Tuning the mean nearest-neighbour distance of AlGaCo2Cu2As2 (Pm) by varying the biaxial strain in the (100) plane

Using PBE in the unnamed code, we searched for the biaxial strain in the (100) plane at which the mean nearest-neighbour distance of AlGaCo2Cu2As2 (Pm) came to 2.367 Å, within 0.001 Å. Calculations could be done only for the settings -1.2, 0, +1.2 and +2.4 %, and no values between or beyond these were available.

I started at −1.2 %, which gave 2.351 Å. At this point the value was too low. From physics, stretching a crystal usually moves its atoms apart. Following this, 0 % was run next and gave 2.356 Å.

A linear estimate based on the last two runs gave about +2.6 %. The run at the nearest available setting, +2.4 %, gave 2.367 Å. This was within the tolerance of the target, so the search ended.